Target: an effective electron mass of 0.33 mₑ, within 0.03 mₑ, among 13 crystals of space group I2_12_12_1. Candidates are computed one by one using PBEsol in VASP. The table lists the minimum direct gap of each candidate, taken from earlier calculations.

| candidate | minimum direct gap (eV) |
|---|---|
| MgZnSiO4 | 3.5 |
| AlCuTeS | 0.7 |
| SbNO | 1.3 |
| MgSiAsP | 1.1 |
| SiGePbN4 | 0.6 |
| SiGeSnN4 | 1.7 |
| GaInAsP | 0.4 |
| ZnSnAsP | 0.3 |
| MgSnAsP | 0.9 |
| GeSeS | 1.8 |
| LaHfNO2 | 2.6 |
| ScAgTeS | 1.3 |
| TiSeS | 1.4 |

Earlier results for crystals of space group I2_12_12_1 show that those with a larger minimum direct gap mostly have a larger effective electron mass, which guides the choice.

1. First up is ScAgTeS: 0.66 mₑ.
2. Above the target, hence GaInAsP next, whose minimum direct gap of 0.4 eV is smaller. Result: 0.03 mₑ.
3. The last two results, joined by a straight line, suggest a minimum direct gap of roughly 0.8 eV. The remaining candidate nearest to it, MgSnAsP at 0.9 eV, yields 0.09 mₑ.
4. Too low. Next is MgSiAsP, with the larger minimum direct gap of 1.1 eV, giving 0.34 mₑ.

This lies close enough to the target of 0.33 mₑ, which makes this crystal the answer.